Search over strain along the line at right angles to a shortest lattice vector under uniaxial stress for the target work function of CuO (single layer)

The aim here is to find the strain along the line at right angles to a shortest lattice vector under uniaxial stress at which CuO (single layer) has a work function of 4.66 eV, to within 0.01 eV. The runs were done with revPBE in Quantum ESPRESSO 7.5. The geometries used here come from an earlier relaxation with PBEsol, not with the method that produced the tabulated values. Calculations are available only at the following settings: -1.2, 0, +1.2 and +2.4 %.

The search begins at 0 %, which gives 4.63 eV.

The result lies below the target. To learn which way to move, a second run was made at +1.2 %, and it gives 4.66 eV.

The search is finished: the result lies within the tolerance, reached in two runs.